# Which biaxial strain in the (001) plane gives AlGa2As2P (Imm2) the volume per atom we want

Goal: find the biaxial strain in the (001) plane at which the volume per atom of AlGa2As2P (Imm2) is 22.45 Å³, give or take 0.03 Å³. The calculations are done with PBE in Quantum ESPRESSO. The available settings are -1, -0.5, 0, +0.5 and +1 %, and no others can be run.

Our first run is at 0 %, with a result of 22.68 Å³. Given that stretching a crystal usually gives it more volume, and with the last value too high, the search moves on to -0.5 %. That run gives 22.55 Å³. From a straight line through the last two points, the target should be at roughly -0.88 %. At -1 %, the nearest setting, we get 22.43 Å³. The target of 22.45 Å³ is met within the tolerance, and the search ends here.